This search uses PET-OMAD-S in UPET to calculate the maximum zone-centre phonon frequency without LO shift of 12 crystals of two elements, one at a time, until one comes to 276.85 cm⁻¹ within 10.00 cm⁻¹.

Each candidate's mean atomic mass is already available. Here they are.

```
candidate,structure,mean atomic mass (u)
Si5Sn,P-3m1,43.19
CuRh3,P-6m2,93.07
TiIr3,Cu3Au type,156.13
V2Mo,cubic Laves,65.94
HfMo2,cubic Laves,123.46
CoSb,NiAs type,90.35
ZrHf,WC type,134.86
BaH2,fluorite,46.45
MgO,zinc blende,20.15
WS3,ReO3 type,70.00
Au5Sn,R32,183.93
Si5Sn3,P-43m,62.07
```

In earlier results for crystals of two elements, a lower maximum zone-centre phonon frequency without LO shift mostly came with a higher mean atomic mass, so the mean atomic mass serves as a guide.

The first candidate is CuRh3, with a maximum zone-centre phonon frequency without LO shift of 252.71 cm⁻¹. Since the value falls short, we turn to CoSb, with a lower mean atomic mass of 90.35 u. The result is 270.94 cm⁻¹. The candidate CoSb meets the target with 270.94 cm⁻¹, after two runs.